The aim is to find the share of Sb replaced by As at which the lattice parameter c of AlGaIn2Sb4 (Cm) equals 7.280 Å to within 0.030 Å. Calculations were performed with PBEsol in SIESTA. Within this data set, the setting takes the values 0, 25, 50, 75 and 100 % only.

Starting at 25 %, the calculation gives 7.647 Å. This is above the target. A single run does not show which direction to take, so a second run was made at 75 %, giving 7.362 Å. A linear estimate based on the last two runs gives about 89 %. Of the available settings, 100 % is closest. It yields 7.224 Å. The search ends without a setting within the tolerance. The target of 7.280 Å falls between the results at 75 % and 100 %, which are neighbours. Of these, 100 % comes closest with 7.224 Å. A linear estimate puts the target at about 90 %.